We look for a crystal among 10 crystals that contain scandium whose elastic constant C12 is 50 GPa, within 4 GPa. The elastic constant C12 is calculated with MACE-MPA-0, using MACE 0.3.16, for one candidate after the other. We start from the mean nearest-neighbour distance of each candidate, which earlier calculations have already provided:

| candidate | structure | mean nearest-neighbour distance (Å) |
|---|---|---|
| Sc3InC | Pm-3m | 2.458 |
| LaSc2GaO6 | R3 | 2.065 |
| ScInCdC2 | P-4m2 | 2.420 |
| Sc2SeO2 | I4/mmm | 2.289 |
| YSc2InN4 | R-3m | 2.316 |
| ScAgPBr | R3m | 2.618 |
| ScInCdO4 | R3m | 2.139 |
| HoScSb2 | R-3m | 2.989 |
| ScTaNO | P-6m2 | 2.190 |
| La2ScTiO6 | P4/mmm | 2.150 |

We can narrow the search with a trend seen in earlier results for crystals that contain scandium: those with a larger mean nearest-neighbour distance mostly have a lower elastic constant C12. The search starts with ScAgPBr, which gives 23 GPa. The value lies below the target. We therefore choose a crystal with a smaller mean nearest-neighbour distance, namely ScInCdC2 (2.420 Å), which gives 123 GPa. Drawing a straight line through the previous two points, the target should be near a mean nearest-neighbour distance of 2.565 Å. The nearest remaining candidate is Sc3InC, at 2.458 Å, which gives 52 GPa. This result meets the tolerance, so this crystal is the one we wanted.